We look for a crystal among 13 crystals of three elements whose band gap is 4.003 eV, to within 0.200 eV. Each candidate is calculated separately with PBE0@PBE, using GPAW 26.7.0. We took the crystal structures from an earlier relaxation with PBEsol.

The table below lists the mean atomic mass of each candidate, which is already known.

```
candidate  structure  mean atomic mass (u)
ZnCd3Se4       P-43m                    90
RbBrF6           R-3                    35
CsSnI3          Pnma                   126
SnSiO4          Cmmm                    35
Y2AlN3        I4/mmm                    41
Cd2P3Cl         C2/c                    59
MgZn3S4           Pm                    44
SrGa2As2      P2_1/c                    75
KTlI2          P-3m1                   124
KClO4       P4_2/nmc                    23
CdSeO4        Pmn2_1                    43
MgCdS2         P-4m2                    50
HfWO5           I4mm                    63
```

Among crystals of three elements, a higher mean atomic mass mostly goes with a smaller band gap, as earlier results show. We use this to choose which candidate to calculate. We start with ZnCd3Se4 and obtain a band gap of 2.348 eV. Since we are below the target, we move to a lower mean atomic mass. HfWO5, at 63 u, gives 3.949 eV. Hence this crystal is the one we set out to find, and the search ends.